Goal: find, among 9 crystals that contain silver, a crystal whose band gap is within 0.07 eV of 0.84 eV. The band gap of each candidate is calculated separately with optB88-vdW in CP2K 2026.2.

Earlier calculations give the mean nearest-neighbour distance of each candidate, listed below.

| candidate | structure | mean nearest-neighbour distance (Å) |
|---|---|---|
| LiAgF2 | P4/mmm | 2.378 |
| SrAg2Ge2 | I4/mmm | 2.773 |
| AlCd2AgSe4 | I-42m | 2.524 |
| InAgO2 | R-3m | 2.140 |
| AgGaS2 | I-42d | 2.385 |
| LaAgO2 | R-3m | 2.167 |
| LaAg | CsCl type | 3.325 |
| KAgF4 | I4/mcm | 2.077 |
| RbAg2PS4 | I-42m | 2.368 |

The search draws on a trend seen earlier for crystals that contain silver: a larger mean nearest-neighbour distance mostly comes with a smaller band gap.

Candidate 1, KAgF4, yields 1.72 eV.

To bring the value down, AgGaS2 is chosen for its larger mean nearest-neighbour distance of 2.385 Å. It yields 0.81 eV.

With this result the crystal in question is found, after two runs.